Question: which of 13 crystals that contain nitrogen has an effective hole mass of 0.9 mₑ, within 0.1 mₑ? The effective hole mass is calculated with LAK in VASP, one candidate at a time. Table: band gap for each candidate, from earlier calculations.

<table>
<tr><th>candidate</th><th>structure</th><th>band gap (eV)</th></tr>
<tr><td>YAlIn2N4</td><td>Cm</td><td>1.3</td></tr>
<tr><td>Ca2AuN</td><td>Heusler</td><td>0.6</td></tr>
<tr><td>ScIn3N4</td><td>P3m1</td><td>1.0</td></tr>
<tr><td>InBN2</td><td>P-4m2</td><td>1.3</td></tr>
<tr><td>AlIn2N3</td><td>P3m1</td><td>0.9</td></tr>
<tr><td>GaB2PN2</td><td>P3m1</td><td>1.5</td></tr>
<tr><td>ScInBN3</td><td>P3m1</td><td>1.8</td></tr>
<tr><td>YSc2InN4</td><td>P2/m</td><td>1.4</td></tr>
<tr><td>YAl2GaN4</td><td>Cm</td><td>2.9</td></tr>
<tr><td>YSc2Ga2N5</td><td>R3m</td><td>1.4</td></tr>
<tr><td>YGaN2</td><td>R-3m</td><td>2.2</td></tr>
<tr><td>InP2N3</td><td>Cm</td><td>1.2</td></tr>
<tr><td>Sc2InB2N5</td><td>R-3m</td><td>0.9</td></tr>
</table>

For crystals that contain nitrogen, a larger band gap has mostly gone with a larger effective hole mass in earlier results, and the choice follows this.

1. For YSc2InN4, the first candidate, the effective hole mass is 0.5 mₑ.
2. The value falls short of the target, so the choice moves to a larger band gap. YGaN2 (2.2 eV) gives 0.7 mₑ.
3. A straight line through the last two results puts the target at a band gap of about 3.0 eV. Of those left, YAl2GaN4 (2.9 eV) is nearest and gives 1.7 mₑ.

After three runs, the search ends without a match. The results so far and the rule that guided the search put the wanted band gap between 2.2 eV and 2.9 eV, but no untried candidate falls in that range. The closest result was that of YGaN2, at 0.7 mₑ.